Which of 13 crystals of space group R3 has a minimum direct gap of 3.184 eV, within 0.100 eV? We calculate the minimum direct gap for one candidate at a time, using PBE0@PBE in GPAW. The relaxation of the structures was done beforehand, with r2SCAN.

The following table lists the mean atomic mass of the candidates, which is already known.

| candidate | mean atomic mass (u) |
|---|---|
| CsCdAs3O6 | 51.5 |
| Mg2HfGeO6 | 39.6 |
| Mg2SiGeO6 | 24.5 |
| Y2GaInO6 | 45.8 |
| KNaNb2O6 | 34.4 |
| ZnCdSiGeO6 | 37.4 |
| MgCdGeSnO6 | 42.4 |
| MgHfCdGeO6 | 48.4 |
| CsHgAs3O6 | 59.5 |
| CsZnAs3O6 | 47.2 |
| NaNb2AgO6 | 41.3 |
| Zn2SiSnO6 | 37.4 |
| Ag6SbPS6 | 70.9 |

For crystals of space group R3, earlier results show that the mean atomic mass and the minimum direct gap mostly move in opposite ways. So a higher mean atomic mass points to a smaller minimum direct gap. I chose candidates with this in mind.

1. For MgCdGeSnO6, the first candidate, we get 4.002 eV.
2. This is too high. So we pick a crystal with a higher mean atomic mass: MgHfCdGeO6, with 48.4 u. It gives 5.470 eV.
3. MgHfCdGeO6 did not behave as expected. Its result is further from the target. This shows that mean atomic mass is not the only factor. We keep searching. Since the result is too high, we look for a higher mean atomic mass. Ag6SbPS6 has 70.9 u. Its result is 3.176 eV.

That matches the target of 3.184 eV within the tolerance. The search ends with this crystal.